Search among films that contain tin for a specified electron affinity

This entry records the search for a crystal, among 13 films that contain tin, with an electron affinity of 6.299 eV, within 0.100 eV. The electron affinity is calculated with PBE in Quantum ESPRESSO 7.5, one candidate at a time.

The table below shows the mean nearest-neighbour distance of each candidate, as obtained in earlier calculations.

| candidate | crystal structure | film | mean nearest-neighbour distance (Å) |
|---|---|---|---|
| SnSiO4(010) | Cmmm | 9.8 Å | 1.863 |
| Sn5Se3S2(11-20) | R-3m | 8.4 Å | 2.730 |
| SnO2(100) | rutile | 9.7 Å | 2.057 |
| Ge3SnPb2(100) | I-4m2 | 4.5 Å | 2.730 |
| GeSnO4(100) | Pmn2_1 | 9.3 Å | 1.904 |
| Mg2TiSnO6(0001) | – | 9 Å, Sn at the surface | 1.910 |
| BaAg2SnS4(001) | I222 | 4.2 Å | 2.523 |
| SnPbO2(11-20) | R3m | 3.8 Å | 2.165 |
| ZnSnO3(0001) | R-3 | 14.3 Å | 2.016 |
| CsKSnCl6(110) | F-43m | 14.9 Å | 2.701 |
| SnS2(110) | I-42d | 6.5 Å | 2.340 |
| SnPb4SeS4(100) | I4mm | 8.5 Å | 2.755 |
| PbSnS2(110) | Pmc2_1 | 8.9 Å | 2.646 |

In earlier results for films that contain tin, those with a larger mean nearest-neighbour distance have, for the most part, a smaller electron affinity. The selection of candidates takes this into account.

The search begins with BaAg2SnS4(001), for which the calculated electron affinity is 3.825 eV. With the value too low, GeSnO4(100) is chosen next for its smaller mean nearest-neighbour distance of 1.904 Å. The calculation returns 6.285 eV. After two runs, GeSnO4(100) is found to meet the 6.299 eV target, with a calculated value of 6.285 eV.